### Selecting one of the crystals that contain tin by its effective electron mass

Among 12 crystals that contain tin, we look for an effective electron mass of 0.78 mₑ. A deviation of up to 0.03 mₑ is accepted. Candidates are calculated one by one with LDA, using GPAW. The atomic positions and cells were first relaxed with rev-vdW-DF2.

From earlier calculations, the minimum direct gap of each candidate is known:

| candidate | minimum direct gap (eV) |
|---|---|
| Sn2H2Se (C2/m) | 0.875 |
| SnCl2 (Pnma) | 3.159 |
| HfSn2SeS5 (P3m1) | 1.044 |
| CdSnF4 (R-3m) | 3.119 |
| SrSnO2 (P2_1/m) | 1.770 |
| Sn4TeSeS2 (Pm) | 0.727 |
| Sn2S3O12 (R-3) | 2.642 |
| MgSnS2 (P-6m2) | 0.385 |
| CdSnI3Br (Cm) | 2.108 |
| GeSnBi4Te8 (C2/m) | 0.402 |
| Zn2Ge3Sn3O8 (P4mm) | 1.127 |
| SnPbO3 (P4mm) | 1.885 |

Among crystals that contain tin, earlier results link minimum direct gap and effective electron mass: those with a larger minimum direct gap mostly have a larger effective electron mass. This helps us pick. We start with MgSnS2. The result is 0.23 mₑ. Since the result is too low, we choose a crystal with a larger minimum direct gap. This is Zn2Ge3Sn3O8, at 1.127 eV. Its result is 0.66 mₑ. Too low. We move to a larger minimum direct gap and pick SnPbO3, whose minimum direct gap is 1.885 eV. This gives 0.25 mₑ. This is further from the target, not closer. So minimum direct gap does not explain everything. The search continues after SnPbO3. Since the result is too low, we choose a crystal with a larger minimum direct gap. This is CdSnF4, at 3.119 eV. Its result is 0.56 mₑ. The result is below the target. Next: a crystal with a larger minimum direct gap, namely SnCl2 (3.159 eV). Result: 0.80 mₑ. So the search ends with this crystal, close enough to 0.78 mₑ.